We want the biaxial strain in the (001) plane at which Ti3AlN (Pm-3m) has a volume per atom of 13.67 Å³, to within 0.01 Å³. The runs below use WC in Quantum ESPRESSO 7.5. Only the settings -0.75, 0, +0.75 and +1.5 % can be used here, so any value in between has to be judged from these runs.

A first calculation at 0 % returns 13.69 Å³. The current value is too high, and stretching a crystal usually gives it more volume. This points to −0.75 % as the next setting. The run gives 13.63 Å³. Neither −0.75 % nor 0 % gives a result within the tolerance, although the target of 13.67 Å³ falls between them and no setting lies in between. The nearer one is 0 %, with 13.69 Å³. Linear interpolation suggests the target would be reached at about −0.25 %.